This part records a search among 11 crystals that contain scandium for an effective electron mass of 1.26 mₑ, within 0.05 mₑ. Each candidate was calculated on its own with PBE in CP2K 2026.2. All structures come from an earlier relaxation with LDA, and I used them as they were.

Here are the candidates with their band gap, as found in earlier calculations:

```
candidate           band gap (eV)
LuScAl2O6 (I-42m)           3.063
LuY2ScTa4O16 (C2)           3.896
La2YScO6 (Cm)               3.534
Sc5GaN6 (P-62m)             0.786
ScInCu2O4 (C2/m)            1.139
Sr2ScNbO6 (Amm2)            1.522
LaScO3 (C2/m)               3.268
La2ScAlO6 (P4/mmm)          2.802
ScTaGe2O6 (Fm-3m)           1.761
Sc3In2N5 (Immm)             0.987
YScGaN3 (P3m1)              0.759
```

Earlier results show that, among crystals that contain scandium, a larger band gap mostly goes with a larger effective electron mass. This guided which candidate I tried next. I started with LuY2ScTa4O16, whose effective electron mass came out as 1.47 mₑ. To bring the value down, I turned to a crystal with a smaller band gap. That was LaScO3, at 3.268 eV, which gave 1.26 mₑ. LaScO3 gives 1.26 mₑ, close enough to 1.26 mₑ. In total I needed two runs.